The question is which pressure brings the volume per atom of YSb (rock salt) to 27.6 Å³, within 0.1 Å³. Calculations with PBEsol in VASP answer it. The available settings are limited to 0, 1.5, 3 and 4.5 GPa.

Run 1 at 1.5 GPa yields 28.0 Å³. Current result: too high. Because pressure lowers the volume per atom, the search moves to 4.5 GPa. Result: 26.9 Å³. By a linear estimate the target lies at about 2.6 GPa. The next run is at the nearest available setting, 3 GPa: 27.4 Å³. The search ends without a match. Settings 1.5 GPa and 3 GPa are adjacent and bracket the target of 27.6 Å³. Neither result is within tolerance. Closest: 3 GPa, with 27.4 Å³. A straight line between them gives about 2.5 GPa.